Calculations with PBE in VASP are used to determine the strain along [010] under uniaxial stress at which Ti3MoSi4 (Pm) attains a mean nearest-neighbour distance of 2.491 Å, to within 0.001 Å. Runs are possible at no settings other than 0, +1, +2 and +3 %, so the question can be answered only to within the spacing of this set.

We begin at 0 %, where the calculation gives 2.474 Å. It is known that stretching a crystal usually moves its atoms apart. With the current value too low, this fixes the side on which the search must continue, and the run with +2 % returned 2.486 Å. The last two runs, joined by a straight line, suggest that the target is reached at about +2.8 %. We therefore take +3 %, the nearest setting, and obtain 2.491 Å. At +3 % the value of 2.491 Å is close enough to 2.491 Å, and the search is complete after three runs.

The runs described above are collected in the following table in the order in which they were carried out.

| strain (%) | mean nearest-neighbour distance (Å) |
|---|---|
| 0 | 2.474 |
| 2 | 2.486 |
| 3 | 2.491 |